## Dependence of the volume per atom of BaO (NiAs type) on share of Ba replaced by Sr

A target volume per atom of 16.57 Å³ for BaO (NiAs type), within 0.20 Å³, is approached by varying the share of Ba replaced by Sr, with each run computed using r2SCAN+D3(BJ) in the unnamed code. No settings other than 0, 33.3, 66.7, 83.3 and 100 % were available for the calculations.

The search is started at 0 %, where 20.30 Å³ is obtained. The value from the first run at an extreme setting was found to be too high, which left settings on one side only. 33.3 % was taken next and gave 19.08 Å³. The direction is confirmed but the distance is too short, so the next run is placed at 66.7 %. It results in 17.88 Å³.

The previous step brought the value closer to the target without reaching it. Continuing to 83.3 % gives 17.29 Å³. Proceeding further in the same direction, a calculation at 100 % is performed and gives 16.70 Å³. This result is within the tolerance, so the search was concluded.